### Finding the pressure that gives ZrHf2O6 (I4/mmm) a target volume per atom

This section searches for the pressure at which ZrHf2O6 (I4/mmm) has a volume per atom of 10.72 Å³, within 0.02 Å³. The runs use SevenNet-l3i5 in SevenNet. The data set covers 0, 4, 8 and 12 GPa and no intermediate settings.

The search opens with a run at 0 GPa, which gives 11.06 Å³. It is known that pressure lowers the volume per atom. With the current value too high, the next setting is 4 GPa, and it gives 10.89 Å³. Following a straight line through the last two points, the target should be reached near 8.0 GPa. At 8 GPa, the closest available setting, the result is 10.73 Å³. Since this lies within the tolerance of the target, no further runs are needed.